The question is which of 9 crystals that contain manganese has a net spin moment per atom of 0.65 μB, within 0.07 μB. The net spin moment per atom is calculated for one candidate at a time with PBE in VASP. The candidates and their densities of states near the Fermi level, as obtained in earlier calculations, are as follows:

```
candidate,DOS within 0.2 eV of the Fermi level (states/eV per atom)
MnFe4CoNi2 (P4/mmm),1.23
MnCoS2 (R-3m),0.52
MnPd (NiAs type),0.67
LuMnAg2O4 (C2/m),0.15
Ba2MnReSb4 (I-4m2),0.56
Sc3Mn3Sn2 (P-6m2),0.83
Sr2MnOsO6 (P4/mmm),0.44
MnFe2NiB2 (Fmm2),0.61
MnGaGe (P4/nmm),0.59
```

In earlier results for crystals that contain manganese, those with a higher density of states near the Fermi level have mostly had a larger net spin moment per atom as well, and this guides the choice here.

The search begins with Ba2MnReSb4, for which the net spin moment per atom is 0.33 μB. The result is too low, so a crystal whose density of states near the Fermi level is higher comes next. That is MnFe2NiB2 (0.61 states/eV per atom), which gives 0.99 μB. As the result lies above the target, the search continues with MnGaGe, where the density of states near the Fermi level is lower at 0.59 states/eV per atom, and obtains 0.66 μB. This crystal fits the requirement, so no further candidates need to be checked.